This search looks for the biaxial strain in the (0001) plane that brings the minimum direct gap of GaN (wurtzite) to 1.845 eV, within 0.020 eV, using LDA in FLEUR MaX-R8.1. Relaxation was done separately, with PBEsol, ahead of these calculations. Calculations are available at 0, +1, +2 and +3 % and at no other settings.

A first calculation at +3 % yields 1.571 eV. The first run used an extreme setting and gave a value that is too low, so only settings on one side remain. Next is +1 %, which gives 1.851 eV.

Target reached within the tolerance after two runs, so no further runs are needed. Between the runs, exactly 1.845 eV corresponds to about +1.04 %.